**Control of volume per atom in WSi2 (I4/mmm) by pressure**

We determine the pressure at which the volume per atom of WSi2 (I4/mmm) reaches 12.921 Å³ to within 0.040 Å³, using PBE calculations in SIESTA 5.4.2. The settings considered here are limited to 0, 4, 8, 12 and 16 GPa.

The search begins at 0 GPa, where the value is 13.777 Å³. The result to date is too high. It is established that pressure lowers the volume per atom, so the search continues with 4 GPa, for which a value of 13.536 Å³ is obtained.

The last two runs, joined by a straight line, indicate a setting of about 14.2 GPa. The nearest available choice is 16 GPa, returning 12.910 Å³. The result agrees with 12.921 Å³ to within the tolerance, so the search ends here, after three runs in total.

A chronological summary of all runs discussed above is provided in the table that follows.

| pressure (GPa) | volume per atom (Å³) |
|---|---|
| 0 | 13.777 |
| 4 | 13.536 |
| 16 | 12.910 |